Finding the pressure that gives NiPd3Ge4 (Pm) a chosen volume per atom

At which pressure does the volume per atom of NiPd3Ge4 (Pm) reach 14.851 Å³? We allow a tolerance of 0.040 Å³ and find the answer with PBEsol calculations in VASP. Only the following settings are open to us for calculations: 0, 2.5, 5, 7.5 and 10 GPa. Any answer must come from one of these.

As a starting point we choose 10 GPa, and the calculation gives 14.318 Å³. Let us use what we know from physics. The current value is too low, and pressure lowers the volume per atom. That points us toward 5 GPa, and the calculation gives 14.710 Å³. The last two runs define a straight line, and that line reaches the target near 3.2 GPa. The closest setting on offer is 2.5 GPa. It gives 14.934 Å³. Here no available setting gives the target. The neighbouring settings 2.5 GPa and 5 GPa give results on either side of 14.851 Å³, yet both fall outside the tolerance. The nearest result comes from 2.5 GPa, which gives 14.934 Å³. If we draw a straight line between the two results, it meets the target at about 3.4 GPa.

For reference, here are all the runs from this example, listed in the order they were made.

```
pressure (GPa)  volume per atom (Å³)
10                            14.318
5                             14.710
2.5                           14.934
```